For WMo3S8 (P-6m2) we search for the biaxial strain in the (0001) plane that gives a strain normal to the plane of −0.89 % within 0.08 %. Each run is a PET-OMat-S+D3(BJ) calculation in UPET. Runs are possible only at -2, -1, +1 and +2 %.

We start at −1 % and get 0.36 %.
The value so far is too high. Since a crystal that is stretched in a plane usually gets thinner across it, the next setting to try is +1 %, which gives −0.39 %.
A linear estimate from the last two runs points to about +2.3 %. We run at the closest available setting, +2 %, and get −0.83 %.
That is close enough to −0.89 % to count, so the search ends after three runs.

To keep the record complete, every run described above appears in the table below, earliest first.

```
strain (%)	normal strain (%)
-1	0.36
1	-0.39
2	-0.83
```